## Setting the band gap of Ga3As2P (P3m1) by means of shear strain between [1-100] and [0001]

At which shear strain between [1-100] and [0001] does the band gap of Ga3As2P (P3m1) come to 1.447 eV, within 0.006 eV? The search answers this with GLLB-SC calculations in GPAW 26.7.0. The crystal structures had been relaxed with PBEsol before these calculations. Calculations are available only at 0, +1.12, +2.25 and +3.38 %.

At 0 %, the first run gives 1.508 eV.

The first run used an extreme setting. Its value was too high. Only settings on one side remain. The next run uses +2.25 %. It gives 1.445 eV. This is within the tolerance. The search ends here.